For Mo (bcc), we search for the biaxial strain in the (001) plane that gives a density of 10.29 g/cm³ within 0.01 g/cm³. The calculations use PET-OMAD-S in UPET 0.3.1. Only the settings 0, +0.8, +1.6 and +2.4 % are open to calculation.

At 0 %, the first run yields 10.39 g/cm³. The current result is too high. It is known that stretching a crystal usually lowers its density. The search accordingly steps to +0.8 %, where the value becomes 10.29 g/cm³. With this value inside the tolerance, no further run is needed.